This search looks for the biaxial strain in the (001) plane that brings the strain normal to the plane of TiMoTe4 (P4/mmm) to 1.425 %, within 0.100 %, using SevenNet-0 in SevenNet 0.13.0. Calculations are available at -1.5, -0.75, +0.75 and +1.5 % and at no other settings.

The first run, at +1.5 %, gives −1.497 %. Current result too low, and a crystal that is stretched in a plane usually gets thinner across it, so the search moves to −0.75 %. Result: 0.719 %.

The last two runs give a linear estimate of about −1.47 %. Nearest available: −1.5 %, with 1.417 %. The search ends with this run, as the result lies within the tolerance.

Full run list, in order:

```
strain (%)	normal strain (%)
1.5	-1.497
-0.75	0.719
-1.5	1.417
```